**Picking a crystal with a given formation energy from crystals of space group R-3m**

Goal: among 10 crystals of space group R-3m, find one whose formation energy is −1.599 eV/atom, allowing 0.100 eV/atom either way. We run SevenNet-l3i5 in SevenNet 0.13.0 for one candidate at a time. Known mean atomic mass of the candidates:

```
candidate  mean atomic mass (u)
LiBiO2                     62.0
Nb5C2N3                    53.1
Zr3Hf2O10                  52.7
LiHF2                      11.5
Cu3Ru2                     78.6
Y4MgScIr2                 101.2
NiAg                       83.3
Y4MgScRh2                  78.8
KInSe2                     78.0
Mg4Hg3O7                   57.9
```

Earlier results for crystals of space group R-3m show that those with a higher mean atomic mass mostly have a higher formation energy. We use that to pick the next candidate. The first candidate, Y4MgScRh2, gives −0.313 eV/atom. That is too high. The next candidate, Zr3Hf2O10, has a lower mean atomic mass (52.7 u) and gives −3.352 eV/atom. A linear estimate based on the last two results lands at a mean atomic mass of about 67.8 u. The nearest remaining candidate, LiBiO2 (62.0 u), gives −1.329 eV/atom. A linear estimate from the last two results points to a mean atomic mass of roughly 60.8 u. The closest remaining candidate is Mg4Hg3O7, at 57.9 u, which gives −1.531 eV/atom. This is close enough to the target of −1.599 eV/atom, so the search ends with this crystal after four runs.